**Screening crystals that contain carbon for a chosen value of band gap**

This entry records a search among 11 crystals that contain carbon for a band gap of 2.053 eV, within 0.100 eV. I run HSE06@PBE in GPAW for one candidate at a time. The geometries come from an earlier relaxation with r2SCAN. The mean atomic mass is already known for every candidate and is listed below.

```
candidate	structure	mean atomic mass (u)
PbP2H5CI3	Amm2	56
CO2	rutile	15
Na2H3CO4F	P2_1/m	13
KSeCN	Pbcm	36
ZrGeC2	R3m	47
KZnCO3F	P-6m2	26
Si7GeC8	P3m1	23
CaC2	C2/m	21
CdCS3	R-3c	44
SiC	zinc blende	20
CaP2C	R-3m	29
```

In earlier results for crystals that contain carbon, the mean atomic mass and the band gap mostly move in opposite directions, with a higher mean atomic mass usually meaning a smaller band gap. This guides my choice.

The first run, on KSeCN, gives 4.707 eV. To bring the value down I go to a higher mean atomic mass: ZrGeC2 at 47 u gives 1.970 eV. So this is the one, found after two runs.